# Which of the crystals of space group P-3m1 has the wanted formation energy

The task is to find, among 15 crystals of space group P-3m1, a crystal whose formation energy is 0.9760 eV/atom within 0.0900 eV/atom. Calculations with PBEsol in ABINIT treat one candidate after another.

For every candidate, the mean atomic mass is known in advance:

| candidate | mean atomic mass (u) |
|---|---|
| MgBe2P2 | 20.9 |
| Sc3C2Cl | 32.4 |
| Hf2AlRu3 | 114.5 |
| VMoN2 | 43.7 |
| Zr2CN | 52.1 |
| SnPb3C2 | 127.4 |
| Hf2TiC3 | 73.5 |
| VWN2 | 65.7 |
| Zr4Al2CN | 55.6 |
| Hf3SnC2 | 113.0 |
| SrNb2Pb3O9 | 69.3 |
| BaSr2Ti3O9 | 40.0 |
| YIn5N6 | 62.3 |
| ScInCu2O4 | 43.9 |
| ZrRu5N6 | 56.7 |

The choice of candidate follows a pattern seen earlier for crystals of space group P-3m1. Where the mean atomic mass is higher, the formation energy is mostly higher as well.

The calculation for YIn5N6, the first candidate, gives -0.1933 eV/atom. This is too low, so a crystal with a higher mean atomic mass is next: Hf2AlRu3, with 114.5 u. It gives -0.7681 eV/atom. Contrary to the expectation from its mean atomic mass, Hf2AlRu3 is further from the target. We continue with this in mind. Since the value falls short of the target, SnPb3C2 follows, with a higher mean atomic mass of 127.4 u. It yields 0.9372 eV/atom. This crystal is therefore the one sought, and the search ends after three runs.